### Searching among crystals of space group Imm2 for a chosen bulk modulus

Which of 8 crystals of space group Imm2 has a bulk modulus of 91 GPa, to within 8 GPa? To find out, the bulk modulus is calculated for one candidate at a time with MACE-MPA-0 in MACE.

The table that follows sets out the mean nearest-neighbour distance for each candidate, taken from earlier calculations.

\begin{tabular}{lr}
\hline
candidate & mean nearest-neighbour distance (Å) \\
\hline
BaSrAs & 3.2857 \\
Fe3NiB4 & 1.9514 \\
Hf2Ti2AlN5 & 2.1310 \\
Hf2GeC & 2.3243 \\
AlIn2SbP2 & 2.5475 \\
MgZn4O5 & 1.9972 \\
Al3Ga2AsP4 & 2.3896 \\
TiTaWC3 & 2.1661 \\
\hline
\end{tabular}

Among crystals of space group Imm2, a larger mean nearest-neighbour distance has usually gone together with a lower bulk modulus. That pattern steers the search.

We start with Hf2Ti2AlN5, which gives 259 GPa. Too high, so we turn to a larger mean nearest-neighbour distance, choosing AlIn2SbP2 (2.5475 Å), which gives 62 GPa. From the last two results, the linear estimate is a mean nearest-neighbour distance of about 2.4862 Å. Al3Ga2AsP4 comes nearest among those not yet tried, with 2.3896 Å, and gives 89 GPa. With that result, the search has found its crystal, after three runs.